Which uniaxial strain along y gives Ti3Al (P6_3/mmc) the shortest interatomic distance we want?

For Ti3Al (P6_3/mmc), which uniaxial strain along y gives a shortest interatomic distance of 2.801 Å, within 0.002 Å? I find out by running PBE calculations in the unnamed code. You can choose among -4.87, -1.37, -1.15 and 0 %, since these are the settings at which runs can be done.

Starting at 0 %, I obtain 2.824 Å.

The current result is too high. I use the fact that stretching a crystal usually moves its atoms apart to choose the side, and run -1.15 %. The result is 2.805 Å.

According to a linear estimate from the last two runs, about -1.39 % should hit the target. The nearest available choice is -1.37 %. It yields 2.801 Å.

The result lies within the tolerance, so I am done after three runs.